Calculations with PBEsol in VASP were run on one candidate at a time to find which of 13 crystals of space group Pmm2 had a mean nearest-neighbour distance of 2.73 Å, within 0.02 Å. The table below gives the known mean atomic mass of each candidate.

\begin{tabular}{lr}
\hline
candidate & mean atomic mass (u) \\
\hline
PtRuW2 & 165.96 \\
BaSrZrTiO6 & 46.00 \\
AlGa3P3N & 42.88 \\
NiCu4PdSn2 & 82.09 \\
Ti3TaSi3Ge & 60.18 \\
CuAuIBr & 116.83 \\
NbMoCN & 53.72 \\
MoGeSnC & 74.83 \\
HfTi2VN4 & 47.65 \\
Si2Ge3Sn2C & 65.44 \\
HfTiNb2N4 & 58.52 \\
K2NbSbO6 & 38.89 \\
MnCoNi5Os & 74.70 \\
\hline
\end{tabular}

Candidates were picked using a trend seen in earlier results for crystals of space group Pmm2, where those with a higher mean atomic mass mostly showed a larger mean nearest-neighbour distance. For the first candidate, BaSrZrTiO6, the calculated mean nearest-neighbour distance was 2.11 Å. Being too low, the value called for a crystal with a higher mean atomic mass. CuAuIBr, at 116.83 u, was chosen and gave 2.55 Å. The value was too low. The search moved to a higher mean atomic mass with PtRuW2 (165.96 u), which gave 2.72 Å. With a result within the tolerance around the target of 2.73 Å, this crystal was taken as the match after three runs.